Using FLEUR MaX-R8.1 with PW91, runs at several values of the biaxial strain in the (0001) plane are made until the minimum direct gap of NaBiS2 (R-3m) is within 0.01 eV of 1.68 eV. The crystal structures were relaxed with PBEsol before these calculations. Runs are available only at the following settings: -1.6, -0.8, 0, +0.8 and +1.6 %.

Starting at 0 %, the calculation gives 1.63 eV.

The value is below the target, and a single run cannot tell the direction. A second run at +1.6 % gives 1.53 eV.

The last two runs, joined by a straight line, give an estimate of about -0.80 %. The next run therefore goes to -0.8 %, the nearest available setting, giving 1.68 eV.

That is within the tolerance, so the search ends here.